Among 15 crystals that contain oxygen, we look for one with an effective hole mass of 1.660 mₑ, to within 0.090 mₑ. Each candidate is calculated in turn with PBEsol, using the unnamed code.

For each candidate the minimum direct gap is known from earlier calculations, and the values are as follows.

```
candidate         minimum direct gap (eV)
MgAs2O6 (C2/m)                       2.74
TaSbO5 (Pm)                          2.06
CaZnCd2O4 (P3m1)                     0.57
HfTiPb2O6 (R3m)                      2.73
MgZn4CdO6 (Cm)                       0.73
LiCuO (Cmme)                         1.22
SrPtTeO6 (P312)                      2.40
YTaO4 (P2_1)                         3.35
LuGaO3 (R-3c)                        3.79
Ba2SnPbO6 (I4/m)                     0.49
YInCO (P6_3mc)                       1.14
BSbO4 (I4_1/amd)                     1.58
HfSiSn2O8 (Pm)                       1.92
Mg2Zn3O5 (R3m)                       1.22
BaZrAl2O6 (R32)                      3.13
```

Among crystals that contain oxygen, a larger minimum direct gap has mostly gone with a larger effective hole mass in earlier results. We use this to decide which candidate to try.

Our first choice is SrPtTeO6. The result is 2.651 mₑ. We are above the target, so we move to a smaller minimum direct gap and take YInCO (1.14 eV). The result is 0.505 mₑ. The straight line through the two most recent results meets the target at a minimum direct gap near 1.82 eV. So HfSiSn2O8 is next, at 1.92 eV, and it gives 1.682 mₑ. This crystal satisfies the requirement, and we can stop after three runs.